For Al3Ga2As5 (I-4m2), we search for the biaxial strain in the (001) plane that gives a mean nearest-neighbour distance of 2.4419 Å, within 0.0010 Å, using revPBE+D3(BJ) as implemented in CP2K 2026.2. We compute this quantity only at -1.6, -0.8, 0, +0.8 and +1.6 %.

The search begins at -1.6 %, which yields 2.4228 Å.

With the current value too low, we turn to 0 %, because stretching a crystal usually moves its atoms apart. This run yields 2.4357 Å.

A linear estimate from the last two runs puts the target near +0.77 %, so we run at +0.8 %, the closest available setting, and obtain 2.4422 Å.

This result lies within the tolerance, and the search ends.

The following table collects every run in the order we carried it out.

| strain (%) | mean nearest-neighbour distance (Å) |
|---|---|
| -1.6 | 2.4228 |
| 0 | 2.4357 |
| 0.8 | 2.4422 |